The aim was to find the biaxial strain in its plane that brings the band gap of WMoS4 (single layer) to 1.795 eV, within 0.030 eV. The calculations used PBE in VASP. No setting other than -1, 0, +1 and +2 % is accessible to the calculations.

The initial run at +1 % resulted in 1.505 eV. Since one run alone gives no direction and the value was too low, a second run followed at 0 %. It yielded 1.714 eV. The last run approached the target but did not reach it. The next run, further along at −1 %, yielded 1.797 eV. This lies within the tolerance of the target value. No further runs are needed. Between the runs, the value of 1.795 eV would be reached at roughly −0.98 %.